# Finding the share of S replaced by Te that gives TaS2 (single layer) a wanted density of states near the Fermi level

The aim is to find the share of S replaced by Te at which TaS2 (single layer) has a density of states near the Fermi level of 0.559 states/eV per atom, to within 0.006 states/eV per atom. Runs are made with PBE in CP2K. All structures used here come from an earlier relaxation with PBEsol. The calculations are limited to 0, 33.3, 66.7 and 83.3 %, and no other settings are possible.

Run 1 is at 0 %. It gives 0.426 states/eV per atom. First run: extreme setting, value too low. Only the settings on one side remain, so 33.3 % comes next. Result: 0.463 states/eV per atom. Not far enough yet. The next setting, 66.7 %, lies further in the same direction and gives 0.515 states/eV per atom. Drawing a straight line through the last two points puts the target near 95 %. We run at 83.3 %, the closest setting, and get 0.555 states/eV per atom. This is within the tolerance, so the search stops here.